Calculations with SevenNet-0 in SevenNet are used, one candidate at a time, to find which of 10 crystals that contain hafnium has a density of 5.646 g/cm³ to within 0.100 g/cm³. Each candidate's mean atomic mass is known in advance, as the following table shows.

```
candidate    structure  mean atomic mass (u)
HfTi2SiO8         Pmmm                    36
Sr2HfRuO6         C2/m                    55
Ba2HfRuO6       P4/mmm                    65
ZrHfO4           I-4m2                    56
ZrHfCo4Si4        Cmmm                    62
Hf2TiC3         I4/mmm                    73
Sr4HfNb3O12        P-1                    50
HfTi2WC4          C2/m                    63
HfSi2GeO8         Immm                    36
Zr2HfO6         I4/mmm                    51
```

For crystals that contain hafnium, earlier results indicate that a higher mean atomic mass usually comes with a higher density. The search uses this as a guide.

For ZrHfCo4Si4, the first candidate, the density comes out as 7.607 g/cm³.

With the value too high, Sr4HfNb3O12 follows, having a lower mean atomic mass of 50 u. It gives 6.087 g/cm³.

To bring the value down, the next candidate is HfTi2SiO8, whose mean atomic mass is lower at 36 u. The result is 5.594 g/cm³.

The tolerance is satisfied, which identifies this crystal as the one the search was looking for.